The question now is at which biaxial strain in the (001) plane the mean nearest-neighbour distance of Ag8SnSe6 (Pmn2_1) reaches 2.580 Å, to within 0.001 Å. I answer it with r2SCAN calculations in VASP. The runs I have available cover -1.5, 0, +1.5 and +3 % and nothing in between.

My first calculation is at 0 %. It gives 2.584 Å.

I have a value that is too high. Because stretching a crystal usually moves its atoms apart, the next setting to try is -1.5 %, and it yields 2.580 Å. That is within the tolerance, so I stop here.